### Crystals that contain lanthanum with a specified mean nearest-neighbour distance

This section searches 14 crystals that contain lanthanum for a mean nearest-neighbour distance of 1.9893 Å within 0.0300 Å, calculating one candidate after another with SevenNet-0 in SevenNet 0.13.0. The mean atomic mass of each candidate is already known and is listed below.

\begin{tabular}{lrr}
\hline
candidate & structure & mean atomic mass (u) \\
\hline
LaRu2Si2 & I4/mmm & 79 \\
NaLaHf2O6 & Imm2 & 61 \\
La2ScAlO6 & R-3 & 45 \\
LiLaPbP2 & Pmmm & 83 \\
La4TeSeO4 & P2/m & 83 \\
LiLaTi2O6 & Amm2 & 34 \\
LaYNb2O8 & C2 & 45 \\
LaRhSi3 & I4mm & 65 \\
La2Ga5In5Ni & I-4m2 & 97 \\
La2YScO6 & P-3m1 & 51 \\
La2Al6AuPt & Cm & 83 \\
LaAl3C3 & P6\_3/mmc & 37 \\
LaGaHg & P-6m2 & 136 \\
La2GaPt2As & Imm2 & 135 \\
\hline
\end{tabular}

The choice is guided by earlier results for crystals that contain lanthanum, in which a higher mean atomic mass was mostly accompanied by a larger mean nearest-neighbour distance.

The first candidate is La2Al6AuPt, with a mean nearest-neighbour distance of 2.6481 Å. Too high. Next: LiLaTi2O6, with a lower mean atomic mass (34 u). Result: 1.9634 Å. With this result the crystal matches the target of 1.9893 Å within the tolerance, and the search stops.